We're looking among 12 crystals that contain molybdenum for one with a maximum zone-centre phonon frequency without LO shift of 226.44 cm⁻¹, give or take 20.00 cm⁻¹. Each candidate is calculated with PBEsol in GPAW, one after the other.

Earlier calculations give us the volume per atom for each candidate. They are collected here:

| candidate | structure | volume per atom (Å³) |
|---|---|---|
| MoSi2 | I4/mmm | 13.313 |
| TaMoN2 | P3m1 | 12.285 |
| TiMo3 | R-3m | 15.264 |
| TiMoN2 | P-3m1 | 9.605 |
| MoPb2 | P6_222 | 21.427 |
| WMoSi4 | Cmmm | 13.365 |
| NiMo | WC type | 12.974 |
| TiMo | CsCl type | 15.311 |
| Ir3Mo | Cu3Au type | 14.216 |
| AgMo3 | Cu3Au type | 15.353 |
| MoSnSe4 | I-4 | 29.542 |
| TiVIrMo | F-43m | 14.183 |

Earlier results for crystals that contain molybdenum show that those with a larger volume per atom mostly have a lower maximum zone-centre phonon frequency without LO shift. That gives us a way to choose the next candidate.

1. The first candidate is TiMo3, which gives 281.43 cm⁻¹.
2. We're over the target, so the next candidate should have a larger volume per atom. AgMo3 has 15.353 Å³, and it comes out at 238.19 cm⁻¹.

This result falls within the tolerance, which makes this crystal the one being looked for.